The question here is at which strain along [1-100] under uniaxial stress the transverse strain of Al2O3 (R-3c) reaches 0.375 %, within 0.040 %. We answer it with r2SCAN calculations in VASP. The available settings are limited to -1.6, -0.8, +0.8 and +1.6 %.

At +0.8 %, the first calculation yields -0.182 %. Our current value is too low, and a crystal that is stretched in one direction usually shrinks across it. The search therefore moves to -1.6 %, which gives 0.373 %. The result falls within the tolerance, so the search is finished after two runs.